**Tuning the density of BaSnO3 (cubic perovskite) by share of Sn replaced by Nb**

I sought the share of Sn replaced by Nb at which the density of BaSnO3 (cubic perovskite) comes to 6.449 g/cm³ with a tolerance of 0.020 g/cm³, running SevenNet-0 calculations in SevenNet 0.13.0 at several settings. Calculations are available only at the following settings: 0, 33.3, 66.7 and 100 %.

A first calculation at 66.7 % yields 6.503 g/cm³.

This is too high. Since one run does not tell me in which direction to move, I made a second run at 0 %, which gives 6.876 g/cm³.

Since the last change took the value further from the target, I went to the opposite side, to 100 %, where the result is 6.441 g/cm³.

This meets the target of 6.449 g/cm³ within the tolerance, which concludes the search.

Interpolation between the calculated points places exactly 6.449 g/cm³ at approximately 95.7 %.